For a set of 8 films with (0001) faces, a candidate with a work function of 4.89 eV, within 0.09 eV, was sought. The calculations were performed with SIESTA 5.4.2 and revPBE, one candidate at a time.

For each candidate, the mean nearest-neighbour distance obtained in earlier calculations is summarized in the table below.

```json
[
  {"candidate": "InPb(0001)", "crystal structure": "–", "film": "12 Å, In at the surface", "mean nearest-neighbour distance (Å)": 3.5386},
  {"candidate": "NaPb(0001)", "crystal structure": "–", "film": "12 Å, Na at the surface", "mean nearest-neighbour distance (Å)": 3.5386},
  {"candidate": "CoCu2(0001)", "crystal structure": "P-3m1", "film": "19.0 Å", "mean nearest-neighbour distance (Å)": 2.5414},
  {"candidate": "Ag2Au(0001)", "crystal structure": "CdI2 type", "film": "14.5 Å", "mean nearest-neighbour distance (Å)": 2.9592},
  {"candidate": "LiPb(0001)", "crystal structure": "–", "film": "12 Å, Li at the surface", "mean nearest-neighbour distance (Å)": 3.1527},
  {"candidate": "Pb(0001)", "crystal structure": "–", "film": "12 Å, Pb at the surface", "mean nearest-neighbour distance (Å)": 3.5067},
  {"candidate": "SnSb(0001)", "crystal structure": "–", "film": "7 Å, Sn at the surface", "mean nearest-neighbour distance (Å)": 2.9428},
  {"candidate": "Rh(0001)", "crystal structure": "hcp", "film": "4.4 Å", "mean nearest-neighbour distance (Å)": 2.6607}
]
```

The choice of the next candidate was based on earlier results for films with (0001) faces, according to which a larger mean nearest-neighbour distance is mostly accompanied by a smaller work function.

The first candidate was Ag2Au(0001), for which a work function of 4.36 eV was obtained. The value being below the target, the next candidate was Rh(0001), which has a smaller mean nearest-neighbour distance (2.6607 Å). It gave 4.83 eV. With this value, the crystal sought was found, and no further candidates were examined.